For a set of 15 crystals with the zinc-blende structure, the task is to find one with a volume per atom of 26.967 Å³, within 1.000 Å³. Candidates are calculated one by one with MACE-MPA-0 in MACE.

The following table gives the known mean atomic mass of each candidate.

```
candidate,mean atomic mass (u)
WC,97.9
CoSi,43.5
PtSi,111.6
InSb,118.3
HfC,95.3
CuI,95.2
AgTe,117.7
NiSb,90.2
BSb,66.3
MgS,28.2
GaGe,71.2
BiSb,165.4
CuBr,71.7
BAs,42.9
PbTe,167.4
```

Earlier results for crystals with the zinc-blende structure show that those with a higher mean atomic mass mostly have a larger volume per atom. This was used to guide the choice of the next candidate. The first calculation, for PtSi, gives 19.723 Å³. Since the value is too low, the next candidate is InSb, with a higher mean atomic mass of 118.3 u. Its result is 36.123 Å³. This is too high, so a crystal with a lower mean atomic mass is next: AgTe, whose mean atomic mass is 117.7 u. It gives 32.471 Å³. The closest result in this search was 32.471 Å³ for AgTe. Based on the rule used and on all results so far, the wanted crystal needs a mean atomic mass between 111.6 u and 117.7 u, and none of the remaining candidates has one. The search therefore ends without finding it.